# The biaxial strain in the plane normal to [110] at which GaP (zinc blende) reaches the target band gap

At which biaxial strain in the plane normal to [110] does the band gap of GaP (zinc blende) reach 1.80 eV, within 0.01 eV? Calculations with r2SCAN in the unnamed code are used to find out. No setting other than 0, +0.82, +1.56 and +2.36 % is available for a run.

The search begins at +2.36 %, which gives 1.59 eV.

A value too low at the extreme setting leaves settings on one side only. Of these, +1.56 % comes next. Its result is 1.74 eV.

The value moved toward the target without reaching it, so the search continues to +0.82 %. There the result is 1.80 eV.

The search ends here, after three runs. The result is within the tolerance.